Searching crystals that contain aluminium for a target mean nearest-neighbour distance

We seek, among 12 crystals that contain aluminium, a crystal whose mean nearest-neighbour distance equals 2.5017 Å to within 0.0300 Å. Each candidate is computed in turn with SevenNet-l3i5 in SevenNet 0.13.0.

Known values of mean atomic mass for all candidates are given in the following table.

\begin{tabular}{lrr}
\hline
candidate & structure & mean atomic mass (u) \\
\hline
Al5GaAs6 & Pmm2 & 54.51 \\
Zn3Al2O6 & R3m & 31.46 \\
YSc2AlInN5 & Imm2 & 39.07 \\
Al8CuPtRu6 & Pmmm & 67.56 \\
AlAu2 & I4/mmm & 140.31 \\
Al4GaInP6 & C222 & 39.86 \\
Al3WMo2O12 & C2/m & 36.04 \\
Zr10AlSi6Sn & P-31m & 68.14 \\
Al3CoNiPt & Amm2 & 65.61 \\
Al3NiRu2 & P-3m1 & 56.96 \\
AlGa4SbP4 & Cm & 55.15 \\
Al6AsP5 & P31m & 32.64 \\
\hline
\end{tabular}

Earlier results for crystals that contain aluminium indicate that those with a higher mean atomic mass mostly have a larger mean nearest-neighbour distance, which is used to guide the search.

The calculation for AlAu2 comes first and returns 2.7499 Å. Since the value is too high, Zr10AlSi6Sn is tried next, having a lower mean atomic mass of 68.14 u. It yields 2.7822 Å. This departure for Zr10AlSi6Sn shows that mean atomic mass does not fully determine the outcome. We continue with the remaining candidates. Next is YSc2AlInN5, whose mean atomic mass of 39.07 u is lower. Its result is 2.2091 Å. Next comes Al5GaAs6, whose mean atomic mass of 54.51 u is closest to the linear estimate of 53.91 u. Its result is 2.4834 Å. With this, the crystal sought is found after four runs.